Dependence of the maximum zone-centre vibration frequency of PdPt3Se8 (R-3) on share of Se replaced by Te

Calculations with MACE-MPA-0 in MACE are used to find the share of Se replaced by Te at which PdPt3Se8 (R-3) has a maximum zone-centre vibration frequency of 167.6 cm⁻¹, within 2.0 cm⁻¹. Calculations can be carried out at 37.5, 62.5, 87.5 and 100 % and at no other settings.

The initial calculation is performed at 100 % and yields 133.4 cm⁻¹. The first run was made at one end of the available settings, and its value was too low. Only settings on one side remain, so 87.5 % was run next. It gave 141.1 cm⁻¹. A linear estimate from the last two runs places the target at about 44 %. The run is made at 37.5 %, the nearest available setting, and gives 167.1 cm⁻¹. With this, 167.6 cm⁻¹ is reached within the tolerance, and no further setting is tried.

The runs are summarized in the following table in order of execution.

| share replaced (%) | max. vibration at Γ (cm⁻¹) |
|---|---|
| 100 | 133.4 |
| 87.5 | 141.1 |
| 37.5 | 167.1 |